The search seeks, among 10 crystals of space group P1, one with an effective electron mass of 0.62 mₑ to within 0.05 mₑ, calculating each candidate in turn with LDA in VASP 6.6.1.

Earlier calculations give the following band gaps for the candidates.

| candidate | band gap (eV) |
|---|---|
| ZrSi2GeN4O2 | 3.3 |
| SiGeSe2S2 | 1.3 |
| Si3GeSe4S4 | 1.6 |
| Zr3HfTe2S2O4 | 1.4 |
| Y2Sc6AlInN10 | 0.4 |
| Zr2HfTiO8 | 2.8 |
| Cs8Mg4SbAs3I4 | 1.0 |
| TaGaO4 | 4.0 |
| Zn4SiGe3N8 | 2.5 |
| Si3Ge9N16 | 3.1 |

Candidates are selected according to a trend among crystals of space group P1: earlier results show that a larger band gap mostly goes with a larger effective electron mass.

1. Starting with Zr2HfTiO8, the result is 2.27 mₑ.
2. Too high, so the search turns to a smaller band gap, choosing Y2Sc6AlInN10 (0.4 eV), which gives 0.28 mₑ.
3. A straight line through the last two results puts the target at a band gap of about 0.8 eV. Of those left, Cs8Mg4SbAs3I4 comes nearest (1.0 eV) and gives 0.21 mₑ.
4. Against the rule of thumb, Cs8Mg4SbAs3I4 lies further from the target, a sign that band gap is not all that counts. Since the value is too low, Si3GeSe4S4 follows, with its larger band gap of 1.6 eV. The result is 0.64 mₑ.

This crystal is therefore the one sought, and the search ends.